The goal is to find which of 12 crystals of space group F-43m has a mean nearest-neighbour distance of 2.69 Å, within 0.03 Å. The mean nearest-neighbour distance is calculated with r2SCAN in VASP, one candidate at a time. The mean atomic mass does not need to be calculated. The table lists it for every candidate.

| candidate | mean atomic mass (u) |
|---|---|
| Li2InNi | 46.8 |
| In2AsP | 83.9 |
| TiAl2Ru | 50.7 |
| RbKLiInCl6 | 45.9 |
| ZrMnIrGe | 102.8 |
| Cu2AuSb | 111.5 |
| LaTiRuSnO6 | 50.3 |
| CaNbFePbO6 | 49.2 |
| LiCdAuSn | 108.8 |
| SiCO4 | 17.3 |
| Li2AlRh | 35.9 |
| BaTiGaIr | 111.8 |

We use a trend to guide the search. For crystals of space group F-43m, earlier results link a higher mean atomic mass to a larger mean nearest-neighbour distance in most cases. The search begins with TiAl2Ru. Its mean nearest-neighbour distance is 2.65 Å. This is too low. The next choice is In2AsP, which has a higher mean atomic mass of 83.9 u. Its result is 2.58 Å. The rule of thumb did not work for In2AsP. Its result moved away from the target. Clearly, the mean atomic mass is not the only factor. The search goes on. Since the value is too low, the search moves to a higher mean atomic mass. The next candidate is ZrMnIrGe, with 102.8 u. It gives 2.68 Å. With 2.68 Å, ZrMnIrGe is a match. In total, three runs were made.